**Identifying a crystal with a given maximum atomic spin moment among crystals that contain vanadium**

Which of 13 crystals that contain vanadium has a maximum atomic spin moment of 0.674 μB, within 0.040 μB? The maximum atomic spin moment is calculated for one candidate at a time with PBE+D3(BJ) in GPAW. The volume per atom of each candidate is known from earlier calculations and is listed in the following table.

<table>
<tr><th>candidate</th><th>volume per atom (Å³)</th></tr>
<tr><td>VWO4 (P-6m2)</td><td>11.0</td></tr>
<tr><td>VPt2Te6 (C2/m)</td><td>24.5</td></tr>
<tr><td>Zr3V2Se8S2 (P3m1)</td><td>21.5</td></tr>
<tr><td>ZrVSe2S2 (P-3m1)</td><td>20.0</td></tr>
<tr><td>VAlTe4 (P2/m)</td><td>25.3</td></tr>
<tr><td>YVSe4 (P-6m2)</td><td>22.8</td></tr>
<tr><td>VWSe3S (P3m1)</td><td>18.9</td></tr>
<tr><td>VWTe2S2 (P-6m2)</td><td>20.1</td></tr>
<tr><td>NbVTeS3 (P3m1)</td><td>19.3</td></tr>
<tr><td>HfVCl8 (P2)</td><td>25.5</td></tr>
<tr><td>VSbS4 (P6_3/mmc)</td><td>19.3</td></tr>
<tr><td>TiVCl6 (P-31m)</td><td>23.3</td></tr>
<tr><td>VBiTe4 (P2/m)</td><td>28.3</td></tr>
</table>

For crystals that contain vanadium, earlier results indicate that the maximum atomic spin moment is mostly larger when the volume per atom is larger. The search makes use of this. Starting with VAlTe4, we obtain a maximum atomic spin moment of 1.072 μB. Since the result is too high, the next candidate should have a smaller volume per atom. We choose VWTe2S2, with 20.1 Å³, and obtain 0.645 μB. The result for VWTe2S2, 0.645 μB, is within the tolerance, which completes the search after two runs.